Target: a minimum optical phonon frequency of 61 cm⁻¹, within 3 cm⁻¹. Candidates: 10 crystals that contain zinc. Method: PBE in GPAW 26.7.0, one candidate per run.

The table lists the volume per atom of each candidate, taken from earlier calculations.

```
candidate	structure	volume per atom (Å³)
ZnHgSe2	R3m	26.97
MgZn5O6	P31m	12.31
MgZn2HgO4	P3m1	13.59
ZnCdTe2	P3m1	32.58
Zn3HgSe4	P3m1	25.18
ZnBeHgTe3	P3m1	29.33
Zn2Pb	cubic Laves	20.90
Zn2Pt	antifluorite	17.71
CdZnS2	Pmc2_1	22.87
ZnCd2SeS2	P3m1	25.08
```

The choice follows a trend from earlier results for crystals that contain zinc: where the volume per atom is larger, the minimum optical phonon frequency is mostly lower.

A first calculation, for ZnBeHgTe3, gives 25 cm⁻¹. Since the value is too low, we try CdZnS2. Its volume per atom of 22.87 Å³ is smaller. The result is 46 cm⁻¹. A linear estimate from the last two results points to a volume per atom near 18.26 Å³. The closest remaining candidate is Zn2Pt (17.71 Å³). Its result is 154 cm⁻¹. The last two results suggest, by a linear estimate, a volume per atom of about 22.15 Å³. Zn2Pb is closest among those left, at 20.90 Å³. It yields 52 cm⁻¹. The search found no matching crystal. Judging by the results and the guiding rule, the wanted volume per atom lies between 17.71 Å³ and 20.90 Å³. The untried candidates all fall outside these limits. Of the computed crystals, Zn2Pb came nearest, at 52 cm⁻¹.